Target: mean nearest-neighbour distance of InP (wurtzite) equal to 2.5595 Å within 0.0005 Å, varying strain along [0001] under uniaxial stress. Method PET-MAD-S 1.6, code UPET. Only -1, 0, +1 and +2 % can be run, and nothing in between.

I began at 0 % and got 2.5554 Å.
The last value is too low, and stretching a crystal usually moves its atoms apart. The next setting is therefore +1 %, with a result of 2.5579 Å.
A straight-line estimate through the last two runs gives about +1.6 %. Running the nearest setting, +2 %, yields 2.5604 Å.
The search ends without a setting inside the tolerance. 2.5595 Å lies between the results of the neighbouring settings +1 % and +2 %. Of the two, +2 % is closer, with 2.5604 Å. Drawing a straight line between both results gives about +1.6 % at the target.